### Dependence of the volume per atom of Ba2TiSnO6 (P4/mmm) on biaxial strain in the (001) plane

At what biaxial strain in the (001) plane does Ba2TiSnO6 (P4/mmm) have a volume per atom of 13.768 Å³, within 0.030 Å³? Calculations with PBEsol in GPAW answer this. The data cover the settings -1.2, 0, +1.2 and +2.4 % and no others.

The first run, at 0 %, gives 13.326 Å³. At this point the value is too low. From physics, stretching a crystal usually gives it more volume, so +1.2 % comes next, with a result of 13.545 Å³. A straight line through the last two runs reaches the target at about +2.4 %. The nearest available setting is +2.4 %, which gives 13.771 Å³. The search is complete after three runs, since the result lies within the tolerance.